To identify which of 14 films that contain nitrogen reaches a minimum direct gap of 0.94 eV, within 0.10 eV, the candidates are calculated in turn with PBE in GPAW.

The candidates are listed below together with their mean nearest-neighbour distance, taken from earlier calculations.

```
candidate        crystal structure    film  mean nearest-neighbour distance (Å)
YScInN3(110)                  I4mm   7.1 Å                                 2.25
ZnGeN2(11-20)                 P3m1   6.4 Å                                 1.87
ZnSnN2(11-20)                  R3m   6.8 Å                                 1.99
YAl3N4(010)                     Cm   4.9 Å                                 1.89
Ge2SiN4(010)                P2_1/m   6.1 Å                                 1.75
YN(001)                  rock salt  14.7 Å                                 2.38
ZnSiN2(010)                 Pna2_1  12.6 Å                                 1.80
InN(110)               zinc blende   8.9 Å                                 2.14
SiGeN2O(100)                  P2_1  14.5 Å                                 1.71
Sc2AlInN4(010)                C2/m   6.4 Å                                 2.02
B2PN(11-20)                    R3m   7.3 Å                                 1.64
YScAlN3(100)                  C2/m  14.4 Å                                 2.07
Al2InP2N(11-20)               P3m1   7.5 Å                                 2.18
BN(10-10)                 wurtzite   6.6 Å                                 1.42
```

Earlier results for films that contain nitrogen show that a larger mean nearest-neighbour distance mostly goes with a smaller minimum direct gap. This is used to guide the choice. A minimum direct gap of 4.61 eV is obtained for the first candidate, BN(10-10). As the value is too high, InN(110) is calculated next, its mean nearest-neighbour distance being larger at 2.14 Å. The result is 0.49 eV. The last two results, joined by a straight line, suggest a mean nearest-neighbour distance of about 2.06 Å. Among those left, YScAlN3(100) (2.07 Å) is closest, and it gives 0.89 eV. This crystal matches the target of 0.94 eV, and the search is stopped.